At which strain along [0001] under uniaxial stress does the phonon-limited electron mobility at 300 K along the stress of AlBSbP (P3m1) reach 832 cm²/(V s), within 8 cm²/(V s)? Runs with PBEsol in Quantum ESPRESSO 7.5 answer this. The mobility also draws on other calculations: HSE06 bands from VASP, and GGA electron–phonon couplings from Quantum ESPRESSO. The choice is limited to 0, +0.8, +1.6 and +2.4 %, since calculations are possible at these settings and at no others.

At 0 %, the first calculation gives 772 cm²/(V s). The first run used the setting at one end of the range, and its result was too low. Only settings on one side remain, so the next run used +0.8 %, which gave 837 cm²/(V s). This is within the tolerance. The search is complete after two runs. Exactly 832 cm²/(V s) would fall near +0.738 %, interpolated from the runs.